# Finding a wanted formation energy among crystals that contain germanium

Calculations with PBEsol in VASP 6.6.1 are run on 12 crystals that contain germanium, one after the other, until one has a formation energy of -1.521 eV/atom within 0.100 eV/atom.

The volume per atom of each candidate is known from earlier calculations:

| candidate | structure | volume per atom (Å³) |
|---|---|---|
| NiPd3Si2Ge2 | Pm | 14.535 |
| VCo2Ir2Ge | P-6m2 | 12.897 |
| NiGeTeS | R3m | 18.005 |
| GeSnS2 | Cm | 21.428 |
| ZrSiGeC | P3m1 | 18.099 |
| Ga2In2GeO8 | C2/m | 12.506 |
| W2Ge3C5 | I-4m2 | 12.313 |
| Hf2MoGeO8 | Pmm2 | 10.322 |
| Ca4Ti2SiGeO12 | I4/mmm | 10.603 |
| Zr2Si3GeN8 | R3m | 10.386 |
| Ge3CO8 | C2 | 12.261 |
| Sr2Au3PdGe4 | Ibam | 20.559 |

In earlier results for crystals that contain germanium, volume per atom and formation energy mostly rise together. We pick candidates with this in mind.

The first candidate is NiPd3Si2Ge2. Its formation energy comes out at -0.528 eV/atom. This is too high. A crystal with a smaller volume per atom is next: Ca4Ti2SiGeO12, with 10.603 Å³. It gives -2.941 eV/atom. A straight line through the last two results puts the target at a volume per atom of about 12.917 Å³. Of those left, VCo2Ir2Ge is nearest, with 12.897 Å³. It gives -0.074 eV/atom. The linear estimate for the volume per atom is about 11.739 Å³. Ge3CO8 comes closest among the remaining candidates, at 12.261 Å³. Result: -1.518 eV/atom. This crystal matches the target. No further candidates are needed.